The search looks for the pressure that brings the Fermi velocity of Ni2SiGe (Heusler) to 7.02 ×10⁵ m/s within 0.01 ×10⁵ m/s, using SCAN calculations in VASP. Runs are possible only at 0, 4, 8 and 12 GPa.

The first run, at 0 GPa, gives 6.72 ×10⁵ m/s. The value from the first run, made at an end of the range, is too low. The settings left all lie on one side. The next run uses 4 GPa and yields 6.83 ×10⁵ m/s. A straight line through the last two runs reaches the target at about 10.9 GPa. The nearest available setting, 12 GPa, gives 7.01 ×10⁵ m/s. This meets the target 7.02 ×10⁵ m/s within the tolerance. The search ends here, after three runs.